Value of biaxial strain in the (10-10) plane giving a required density for Zn2GeSnO6 (R3)

The density of Zn2GeSnO6 (R3) is to reach 6.61 g/cm³, within 0.01 g/cm³, by choice of the biaxial strain in the (10-10) plane. Runs use PBEsol in GPAW. Calculations can be run at -0.75, 0, +0.75 and +1.5 % only.

Starting at 0 % gives 6.67 g/cm³. So far the result is too high, and because stretching a crystal usually lowers its density, the search moves to +0.75 %: 6.61 g/cm³. The result is within the tolerance, and the search stops.